Calculations with MACE-MPA-0 in MACE 0.3.16 are used to find the pressure that brings the volume per atom of HgSiO3 (C2/m) to 12.24 Å³, within 0.04 Å³. Calculations can be done at 0, 2, 4 and 6 GPa and at no other setting.

The first run, at 2 GPa, gives 11.85 Å³.

It is known that pressure lowers the volume per atom. With the current value too low, the search continues at 0 GPa, which yields 12.22 Å³.

The result lies close enough to 12.24 Å³, so the search stops after two runs.